The question was at which biaxial strain in the (100) plane the volume per atom of TaFePb2O6 (P4/mmm) reaches 13.11 Å³, within 0.03 Å³. I answered it with MACE-MPA-0 calculations in MACE. The setup allows runs at -2, -1, 0, +1 and +2 %, but not at any other setting.

The first run, at 0 %, gave 13.28 Å³. With the current value too high, and given that stretching a crystal usually gives it more volume, the sensible next step was -2 %. It produced 12.95 Å³. Drawing a straight line through the last two results puts the target near -1.0 %, so I went to the closest setting, -1 %, and got 13.11 Å³. With that, the target of 13.11 Å³ is met within the tolerance, and the search is done.